Target: density of 6.260 g/cm³ for GaInSe2 (P4/mmm), within 0.020 g/cm³. Setting to vary: biaxial strain in the (001) plane. Calculations with PBEsol in VASP 6.6.1. Settings are limited to 0, +1.5, +3 and +4.5 %. Other values cannot be run.

First run at 0 %: 6.331 g/cm³. Value too high at this point. Stretching a crystal usually lowers its density, so we try +3 % next. The run gives 6.131 g/cm³. From a straight line through the last two results: about +1.1 %. Nearest setting, +1.5 %, gives 6.254 g/cm³. Close enough to 6.260 g/cm³. Search done after three runs.